This search looks for the biaxial strain in the (010) plane that gives Be3HgSe2S2 (Pmm2) a volume per atom of 18.60 Å³, allowing 0.05 Å³. All runs are done in VASP 6.6.1 with r2SCAN. Only the settings -2, -1, 0, +1 and +2 % are accessible to the calculations.

Starting point: -2 %, with a result of 17.87 Å³. The current value is too low. Since stretching a crystal usually gives it more volume, the next run moves to 0 %, which gives 18.35 Å³.

Fitting a straight line to the last two results puts the target near +1.0 %. The run is made at +1 %, the nearest available setting, and gives 18.61 Å³. The result matches 18.60 Å³ within the tolerance. The search ends here.